This section searches 12 crystals of space group P4/mmm for a transverse speed of sound of 3.830 km/s, with a tolerance of 0.080 km/s. We compute the transverse speed of sound of one candidate after another with PBEsol in the unnamed plane-wave code. Earlier calculations give the mean nearest-neighbour distance of each candidate, as the following table lists.

| candidate | mean nearest-neighbour distance (Å) |
|---|---|
| NbWMo2 | 2.742 |
| Ba2ScSbO6 | 2.164 |
| NiIr3 | 2.606 |
| Ta2Al5Pt | 2.728 |
| ZrNbV2N4 | 2.118 |
| LaAl2SbO6 | 2.023 |
| Pt4SiGe | 2.471 |
| NbMo | 2.754 |
| Al2PtMo | 2.665 |
| Ti3Cu2W | 2.649 |
| SrAgO2 | 2.230 |
| Mg2AsH | 2.276 |

The choice of the next candidate follows a trend seen in earlier results for crystals of space group P4/mmm: a larger mean nearest-neighbour distance mostly comes with a lower transverse speed of sound.

1. The first candidate is LaAl2SbO6, and its transverse speed of sound comes out as 4.434 km/s.
2. Since the result exceeds the target, the next candidate has a larger mean nearest-neighbour distance. We take SrAgO2 (2.230 Å) and find 2.848 km/s.
3. From a linear estimate through the last two points, the target requires a mean nearest-neighbour distance near 2.102 Å. The nearest remaining candidate is ZrNbV2N4, at 2.118 Å, which gives 4.659 km/s.
4. Drawing a straight line through the two latest results, we expect the target at a mean nearest-neighbour distance of roughly 2.169 Å. Ba2ScSbO6, with 2.164 Å, lies nearest among the rest. It yields 3.822 km/s.

With this crystal the search reaches its goal. It takes four runs in all.